### Finding a wanted ionisation energy among films that contain nitrogen

The question is which of 9 films that contain nitrogen has an ionisation energy of 3.03 eV, within 0.07 eV. I calculated the ionisation energy for one candidate at a time, with PBEsol in Quantum ESPRESSO 7.5. Here is the mean nearest-neighbour distance of each candidate, taken from earlier calculations.

| candidate | crystal structure | film | mean nearest-neighbour distance (Å) |
|---|---|---|---|
| Y2Sc2InN5(010) | Immm | 9.3 Å | 2.239 |
| Al4N3F3(100) | C2 | 8.1 Å | 1.845 |
| YN(001) | rock salt | 12.1 Å | 2.353 |
| La2BiN(100) | P4/nmm | 9.5 Å | 2.512 |
| Y2Al5In3N10(11-20) | – | 8 Å, Y at the surface | 1.936 |
| YAlN2(11-20) | P3m1 | 8.6 Å | 1.980 |
| Li4NCl(11-20) | R-3m | 5.4 Å | 1.983 |
| GaAlN2(110) | P4/mmm | 10.3 Å | 2.048 |
| InAlN2(11-20) | P3m1 | 9.9 Å | 1.921 |

The choice was guided by earlier results for films that contain nitrogen. In those, a larger mean nearest-neighbour distance mostly came with a lower ionisation energy.

Y2Sc2InN5(010) came first. Its ionisation energy is 3.73 eV. That is too high. So the next candidate has a larger mean nearest-neighbour distance: YN(001), at 2.353 Å. It gives 3.27 eV. The result is above the target. I moved to a crystal with a larger mean nearest-neighbour distance, La2BiN(100) with 2.512 Å. It comes out at 2.96 eV. So this is the crystal that meets 3.03 eV.